## Screening crystals of space group P4/mmm by density

One candidate at a time, calculations with PET-OMAD-S in UPET determine the density until one of 13 crystals of space group P4/mmm gives 4.98 g/cm³ within 0.30 g/cm³. The following table lists the mean atomic mass of each candidate, which is already known.

| candidate | mean atomic mass (u) |
|---|---|
| BaSrBi6 | 184.85 |
| Cs2SrSnCl6 | 68.48 |
| IrRu | 146.64 |
| YMo4N5 | 54.27 |
| Zn2TeS | 72.60 |
| In4Ni3Ag | 92.90 |
| HfTi3 | 80.52 |
| ZnCo6GeC2 | 51.56 |
| Sc2AlGaN4 | 30.33 |
| Li2PdBr4 | 62.85 |
| CdPbS2 | 95.93 |
| ZrTaCN | 74.55 |
| Ba2TiMoO6 | 51.45 |

For crystals of space group P4/mmm, earlier results link a higher mean atomic mass to a higher density in most cases. The choice of the next candidate follows this trend.

The search starts with ZrTaCN, whose density comes out at 10.89 g/cm³. That is too high, so the next candidate has a lower mean atomic mass: Ba2TiMoO6, with a mean atomic mass of 51.45 u. It gives 6.70 g/cm³. Since the value lies above the target, the search picks Sc2AlGaN4, whose mean atomic mass of 30.33 u is lower. It gives 4.95 g/cm³. The crystal therefore fits the target, which ends the search.